This part searches for a value of the biaxial strain in the (001) plane that brings the Fermi velocity of Al2NiRh (P4/mmm) to 5.21 ×10⁵ m/s. Results within 0.04 ×10⁵ m/s count as a match. The method is PBE, and the program is FLEUR. The atomic positions and cells were relaxed with PBEsol beforehand. Results can be computed for -3.6, -2.4, -1.2 and 0 %, but not for any other setting.

The first calculation is at 0 %. The result is 4.78 ×10⁵ m/s. The first result, taken at the outermost setting, was under the target. The search can only move one way from there, so -1.2 % followed, giving 5.04 ×10⁵ m/s.

Following a straight line through the last two points, the target lies near -2.0 %. The next run is therefore at -2.4 %. It gives 5.23 ×10⁵ m/s. The target of 5.21 ×10⁵ m/s is met within the tolerance. The search took three runs.